The target is a band gap of 0.85 eV, within 0.10 eV, and the candidates are 8 crystals of space group C2. Calculations with SCAN in VASP are run for one of them at a time. For the structures themselves we relied on a previous relaxation with HSE06. Each candidate's mean atomic mass is known in advance. Here they are.

```
candidate    mean atomic mass (u)
AlGa3Ag4Te8                 105.5
Zr2HfTiS6O2                  52.8
AlGa3Ag4S8                   57.8
Zr2HfTiS4O4                  50.1
Zr2HfTiS2O6                  47.4
TaNb3Ga4O16                  41.4
AlGa3Ag4Se8                  81.2
LaYSi2O7                     36.0
```

Earlier results for crystals of space group C2 show that those with a higher mean atomic mass mostly have a smaller band gap, and this guides the choice.

First we calculate TaNb3Ga4O16 and obtain 3.68 eV. The result exceeds the target. Next comes AlGa3Ag4Se8, with a higher mean atomic mass of 81.2 u, and it gives 0.89 eV. This is the crystal we were looking for, and the search ends here.